One of 10 crystals that contain aluminium is wanted with a shear modulus of 40 GPa, within 3 GPa. Candidates are calculated one at a time with PBE, using VASP.

The table below gathers the formation energy of each candidate, taken from earlier calculations.

| candidate | structure | formation energy (eV/atom) |
|---|---|---|
| LaSc2AlN4 | P2/m | −1.252 |
| AlAgPtIr | P4mm | −0.222 |
| LaScAlBiO6 | R3 | −2.666 |
| TiNbAl5Co | P4/mmm | −0.285 |
| Al2CoIr | Heusler | −0.785 |
| ScAl | CsCl type | −0.450 |
| YAl3N4 | Cmmm | −1.114 |
| Al4GaAsP4 | Cm | −0.562 |
| AlGa3H12 | R-3m | 0.189 |
| AlGa3Sb4 | P-43m | −0.162 |

In earlier calculations on crystals that contain aluminium, a higher formation energy has mostly been accompanied by a lower shear modulus, which gives the search a sensible direction. The first candidate is LaSc2AlN4, and its shear modulus comes out at 88 GPa. Being too high, the result points towards a higher formation energy, so AlGa3Sb4 is tried next. Its formation energy is −0.162 eV/atom, and it yields 26 GPa. A linear estimate places the target at a formation energy of around −0.408 eV/atom, so the next candidate is ScAl, whose formation energy is −0.450 eV/atom. It gives 40 GPa. The result sits close enough to the target to settle the matter, and the search ends with this crystal after three runs.